Goal: find the strain along [100] under uniaxial stress that brings the uniaxial stress of CsGeI2Br (Pmmm) to -0.55 GPa, give or take 0.05 GPa. Method: PBE, code: GPAW 26.7.0. Calculations can be done at -2, -1, +1 and +2 %, and at no other setting.

We start at +2 % and get 0.48 GPa. The value so far is too high. Since more stretching needs more tensile stress, the next setting to try is +1 %, which gives 0.24 GPa. From the last two runs, a straight line predicts the target at roughly -2.3 %. The nearest setting on offer is -2 %. It yields -0.52 GPa. This is close enough to the target of -0.55 GPa, and the search stops after three runs.